For W2Se3S (P3m1), we seek the strain along [1-100] under uniaxial stress that yields a uniaxial stress of −0.9 GPa to within 0.2 GPa, by means of PBE+D3(BJ) calculations in VASP 6.6.1. The search is restricted to the discrete settings -1, -0.5, +0.5 and +1 %.

Starting at +0.5 %, we obtain 1.1 GPa. The result to date is too high. It is established that more stretching needs more tensile stress, so the search continues with −1 %, for which a value of −2.0 GPa is obtained.

A straight line through the last two runs reaches the target at approximately −0.47 %. The nearest available setting, −0.5 %, gives −1.0 GPa. The target of −0.9 GPa is reached at −0.5 %, where the value is −1.0 GPa. In total, three runs were needed.